### Defect formation energy among helium interstitials

Here the target is a defect formation energy of 1.43 eV, within 0.03 eV. There are 9 helium interstitials to choose from. We work through them one at a time with PBEsol in GPAW 26.7.0. We start from known values. Earlier calculations give the maximum shift of a host atom listed here for each candidate.

| candidate | crystal structure | defect | max. shift of a host atom (Å) |
|---|---|---|---|
| Si6Ge5C | Cm | He interstitial, cell of 37 atoms | 0.1 |
| MgZnS2 | P-4m2 | He interstitial, +1.5% biaxial strain in the (001) plane, cell of 33 atoms | 0.1 |
| As | R-3m | He interstitial, cell of 33 atoms | 0.2 |
| Si3GeO8 | Cmmm | He interstitial, cell of 25 atoms | 0.3 |
| Na2BrN | P-6m2 | He interstitial, cell of 33 atoms | 0.0 |
| CaH2 | Pnma | He interstitial, cell of 25 atoms | 0.2 |
| Si15Ge | Amm2 | He interstitial, cell of 33 atoms | 0.0 |
| Al2Se3 | Cc | He interstitial, cell of 31 atoms | 0.2 |
| Ge5C | P3m1 | He interstitial, cell of 25 atoms | 0.1 |

For helium interstitials, earlier results link maximum shift of a host atom and defect formation energy. Where the maximum shift of a host atom is larger, the defect formation energy is mostly higher too. That steers the search.

The He interstitial in Si15Ge comes first. Its defect formation energy is 0.99 eV. This is below the target. Next comes the He interstitial in Si6Ge5C, whose maximum shift of a host atom is larger: 0.1 Å. It gives 1.09 eV. A larger maximum shift of a host atom should bring the value up. So we try the He interstitial in As, at 0.2 Å. The result is 1.41 eV. This is the crystal we were looking for.